At which strain along [001] under uniaxial stress does the uniaxial stress of NaSi (C2/c) reach -0.3 GPa, within 0.1 GPa? Calculations with PBEsol in SIESTA 5.4.2 are used to find it. The choice of setting is restricted to -2, -1, +1 and +2 %.

Run 1, at -2 %: -0.7 GPa. The result so far is too low, and more stretching needs more tensile stress. This points to +1 %. Result: 0.4 GPa.

The last two results, joined by a straight line, reach the target at about -0.9 %. At -1 %, the nearest available setting, the result is -0.4 GPa. This matches the target within tolerance. Three runs in total.